Search among crystals of four elements for a given band gap

Target band gap: 3.838 eV, within 0.200 eV. Candidates: 11 crystals of four elements. Calculated one by one, SCAN, GPAW. Before these runs, all structures were relaxed with PBE.

Mean atomic mass for all candidates, known beforehand:

```
candidate,mean atomic mass (u)
Li2TaNbO6 (Amm2),38.4
AlInSbAs (Pmm2),84.6
Al2GaSb2As (Pm),73.7
SrCaHf2O6 (P4/mmm),58.1
Li2TaNbO6 (C2),38.4
MgZnSi2O6 (R3),24.2
Pt3Sn2TeS (R3m),140.3
ZnCd3Te2Se2 (P3m1),102.0
Na2Li2Se3S (P3m1),41.1
CsNaICl (R3m),79.6
AuSn2BiO6 (Pmm2),73.9
```

Earlier results on crystals of four elements: as the mean atomic mass rises, the band gap mostly falls. A higher mean atomic mass usually means a smaller band gap. This guides which candidate to try.

1. AlInSbAs first. Result: 0.227 eV.
2. Too low a result points to a lower mean atomic mass, and MgZnSi2O6, at 24.2 u, is calculated next, yielding 5.019 eV.
3. The value is too high. With a higher mean atomic mass of 41.1 u, Na2Li2Se3S is next and gives 0.811 eV.
4. Under target, so lower mean atomic mass next. Candidate Li2TaNbO6 (Amm2), mean atomic mass 38.4 u. Result: 3.904 eV.

So this crystal meets the target of 3.838 eV. Search finished after four runs.